Calculations with r2SCAN in VASP serve to establish the strain along [0001] under uniaxial stress at which HfRhGe (P-62m) attains a volume per atom of 16.198 Å³, within 0.006 Å³. The available runs are restricted to the settings -2, -1, 0, +1 and +2 %.

Starting at +1 %, the calculation returns 16.292 Å³. As the current value is too high and stretching a crystal usually gives it more volume, the search moves to -1 %. The result there is 16.218 Å³. From the last two runs, a linear estimate puts the target at approximately -1.5 %. The next run is therefore at -2 %, the nearest setting available, and gives 16.186 Å³. Neither -2 % nor -1 %, which are neighbours among the available settings, gives a result within the tolerance, although the target of 16.198 Å³ lies between them. The nearest is -2 % with 16.186 Å³. Interpolating linearly, the target would be reached at about -1.6 %.